We are looking for a band gap of 3.65 eV, within 0.09 eV, among 10 crystals of space group P-4m2. The band gap is calculated for one crystal at a time, with PBE0 in VASP 6.6.1. Before these calculations, the crystal structures had been relaxed with PBEsol. The table below gives the mean atomic mass of each candidate, which is known beforehand.

```
candidate	mean atomic mass (u)
Ga3InN4	47.50
ScGaN2	35.67
ScInN2	46.95
In2AsP	83.88
Ca6As2Br3Cl3	52.60
YScN2	40.47
ZrTiO4	33.85
CdZnS2	60.48
InAlN2	42.45
KNaHgTe2	103.58
```

Earlier results for crystals of space group P-4m2 show that those with a higher mean atomic mass mostly have a smaller band gap. We use this to guide the choice.

As a first try we take CdZnS2. The calculated band gap is 3.34 eV. Since the result is too low, Ca6As2Br3Cl3 comes next. Its mean atomic mass of 52.60 u is lower. The calculation gives 3.26 eV. Contrary to what we expected, Ca6As2Br3Cl3 is further from the target. Clearly, more than the mean atomic mass matters. Since the result is too low, InAlN2 comes next. Its mean atomic mass of 42.45 u is lower. The calculation gives 3.00 eV. So InAlN2 did not behave as the rule of thumb predicts. The mean atomic mass does not tell the whole story, but we continue the search. Being below the target, the result points to a lower mean atomic mass. For ZrTiO4 (mean atomic mass 33.85 u), the calculation gave 4.72 eV. A linear estimate from the last two results suggests a mean atomic mass of roughly 39.20 u. We take YScN2, whose mean atomic mass of 40.47 u is nearest, and get 3.66 eV. That matches the target of 3.65 eV, so the search ends with this crystal.